Which of 10 crystals that contain magnesium has a cohesive energy of 3.547 eV/atom, within 0.090 eV/atom? We calculate cohesive energy for one candidate at a time, at the PBEsol level with VASP. Prior to these calculations, the geometries were relaxed using r2SCAN. For every candidate, mean atomic mass is known in advance:

```
candidate           mean atomic mass (u)
MgAs2O6 (C2/m)                        30
Mg2SiGeN4 (I-4)                       26
MgSb2O6 (C2/m)                        40
MgCN2 (R-3m)                          16
SrMgC4 (Cmmm)                         27
MgC2 (P4_2/mnm)                       16
MgS (NiAs type)                       28
MgCdSeS (Pmm2)                        62
MgSe (zinc blende)                    52
Mg2AsN3 (Cmc2_1)                      28
```

The choice of candidates relies on a trend from earlier results for crystals that contain magnesium: a higher mean atomic mass mostly goes with a lower cohesive energy.

Starting with MgC2 yields 5.602 eV/atom. A higher mean atomic mass is needed, and MgSe (52 u) is calculated next, returning 3.568 eV/atom. This identifies the crystal sought, which concludes the search.